The aim is to find the pressure at which GeSe (rock salt) has a density of 6.121 g/cm³, within 0.010 g/cm³. The runs use PBEsol in GPAW. The possible settings are 0, 1, 2 and 3 GPa. Values between them were not calculated.

At 0 GPa, the first result is 5.877 g/cm³. So far the value was too low. The search moved to 1 GPa because pressure raises the density. This run gave 5.959 g/cm³. A straight line through the last two runs reaches the target at about 3.0 GPa. The nearest available setting is 3 GPa. It gives 6.117 g/cm³. This is within the tolerance, and the search ended.